For Si3C (Imm2), which thickness of a film with (110) faces gives a work function of 4.55 eV within 0.01 eV? Calculations with PBEsol in GPAW 26.7.0 decide. Only the settings 6.5, 9.7, 12.9 and 16.1 Å are available for calculation.

At 6.5 Å, the first run gives 4.65 eV. Since the first run already sat at an end of the range and came out too high, every remaining candidate lies on one side of it. Next: 9.7 Å. Result: 4.60 eV. Since the last step did not go far enough, the next run is further on, at 12.9 Å. Result: 4.55 eV. The target is 4.55 eV, and this result is within the tolerance. Total: three runs.